## Among crystals that contain silicon, one crystal with the wanted Young's modulus

The aim is to find, among 13 crystals that contain silicon, one with a Young's modulus of 79 GPa within 8 GPa. Candidates are calculated one at a time with HSE06 in VASP 6.6.1.

Values of formation energy from prior calculations are available for all candidates:

| candidate | structure | formation energy (eV/atom) |
|---|---|---|
| ZrSiGeSnO8 | I-4m2 | -2.45 |
| Nb4Co4SiGe3 | P-43m | -0.48 |
| TaIrSi | half-Heusler | -0.93 |
| SiGeSn2O8 | I-4m2 | -1.88 |
| CdSiSb2 | I-42d | 0.00 |
| CdSiAs2 | I-42d | -0.21 |
| CdSiSbAs | I2_12_12_1 | -0.08 |
| GaInCdSiAs4 | I-4 | -0.31 |
| ZrSiO4 | I4_1/amd | -3.34 |
| ZrSiS4 | I4_1/amd | -1.13 |
| Cd2Si2Sb3As | C2 | -0.04 |
| Cd2SiGeP4 | I-4 | -0.21 |
| Ga2SiS | I-42d | -0.32 |

Previous calculations on crystals that contain silicon show a tendency for the Young's modulus to be lower when the formation energy is higher, and this informs the selection. For the first candidate, ZrSiGeSnO8, the Young's modulus is found to be 243 GPa. Since the result is too high, Nb4Co4SiGe3 is chosen next for its higher formation energy of -0.48 eV/atom. The result is 297 GPa. The result for Nb4Co4SiGe3 moved away from the target, contrary to the rule of thumb. The formation energy therefore does not decide the matter alone. The search continues. As the value is above the target, CdSiSb2 is tried next, having a higher formation energy (0.00 eV/atom). It yields 70 GPa. A straight line through the last two results puts the target at a formation energy of about -0.02 eV/atom. Of the candidates left, Cd2Si2Sb3As comes nearest (-0.04 eV/atom), and it gives 74 GPa. With the target at 79 GPa, this result is close enough, and the search concludes with this crystal.